### A screen of crystals that contain silver for a chosen mean nearest-neighbour distance

The task is to find, among 17 crystals that contain silver, a crystal whose mean nearest-neighbour distance is 2.364 Å, within 0.020 Å. Each candidate is calculated in turn with r2SCAN as implemented in GPAW.

The mean atomic mass of each candidate is already known and is listed below.

| candidate | structure | mean atomic mass (u) |
|---|---|---|
| In2CuAgAu | P3m1 | 120 |
| Ag2Te | P2_1/c | 114 |
| AlAgSe2 | I-42d | 73 |
| KAgCl2 | P-3m1 | 54 |
| AlAgSe2 | R3m | 73 |
| Cu3AgSe2 | R-3m | 76 |
| BaAgAs | P6_3/mmc | 107 |
| LuYAgOs | F-43m | 140 |
| ZrAgGe2 | P4/nmm | 86 |
| Cu3Ag | C2/m | 75 |
| LiAgSe | half-Heusler | 65 |
| AgAu2Sn | P-6m2 | 155 |
| ScAgS2 | P3m1 | 54 |
| Ti2Cr2CuAgS8 | Imm2 | 45 |
| KAgBr2 | P-3m1 | 77 |
| GaAgTe2 | P-42_1m | 108 |
| Ni3Ag3Sn2 | Pm | 92 |

For crystals that contain silver, earlier results indicate that the mean nearest-neighbour distance is mostly larger when the mean atomic mass is higher. The search makes use of this.

A first calculation for LuYAgOs yields 2.988 Å.

This is too high, so a crystal with a lower mean atomic mass comes next: Ti2Cr2CuAgS8, whose mean atomic mass is 45 u. It gives 2.361 Å.

This value agrees with the target of 2.364 Å within the tolerance, so this crystal is the one looked for.